# Screening of crystals of space group P-4m2 for a chosen value of the minimum direct gap

The aim is to find, among 8 crystals of space group P-4m2, one with a minimum direct gap of 0.548 eV to within 0.060 eV. I compute the minimum direct gap for one candidate at a time using HSE06+D3(BJ) in VASP 6.6.1. All structures were relaxed with PBEsol prior to the calculations reported here.

I use the known mean atomic mass of the candidates, given below, to guide the search.

```
candidate	mean atomic mass (u)
Ga2SbAs	84.0
GePbC2	76.0
ZnBeS2	34.6
SiPbC2	64.8
Ga2PN	46.1
GaInSb2	107.0
In6SbAs2P3	87.8
Ga2AsP	61.3
```

For crystals of space group P-4m2, earlier results indicate that the minimum direct gap is mostly smaller where the mean atomic mass is higher. This guides my choice.

A first calculation for GaInSb2 yields 0.456 eV.

The result falls short of the target. I therefore choose Ga2SbAs, whose mean atomic mass is lower at 84.0 u, and obtain 0.692 eV.

With the result above the target, I move to In6SbAs2P3, whose mean atomic mass of 87.8 u is higher. The calculation gives 0.671 eV.

I conclude the search after three runs without finding the wanted crystal. The search rule, together with the computed values, places the required mean atomic mass between 87.8 u and 107.0 u, and none of the candidates not yet tried lies there. Of all results, the value for GaInSb2, 0.456 eV, came closest.